We look for the biaxial strain in the (001) plane that brings the strain normal to the plane of AlAuRu3B7 (Pm) to −2.741 % within 0.400 %, calculating with PET-MAD-S 1.6 in UPET 0.3.1. Within this protocol, a run can be made at each of -2, -1, +1 and +2 %, and at no setting outside this list.

Starting at −2 %, the result is 4.217 %. So far the result is too high. It is known that a crystal that is stretched in a plane usually gets thinner across it. The search therefore continues with −1 %, and the calculation returns 3.094 %. The last step was not yet far enough. The next setting, +2 %, lies beyond it and gives −3.483 %. Between −1 % and +2 % the value crosses the target. Trying +1 %, a setting in that interval, gives −2.487 %. That is within the tolerance, and no further run is needed. Between the runs, an interpolation places the exact value of −2.741 % near +1.26 %.